Calculations with PBEsol, performed in VASP, are used to determine the biaxial strain in the (001) plane at which AlInCu2O4 (C2/m) attains a band gap of 0.96 eV, within 0.01 eV. Runs are restricted to the settings -1, -0.5, 0, +0.5 and +1 %.

The initial run is made at 0 % and gives 0.93 eV. This value is too low, and a single run does not show which way to go. A second run is therefore made at -0.5 %, giving 0.96 eV. This result lies within the tolerance, and the search ended.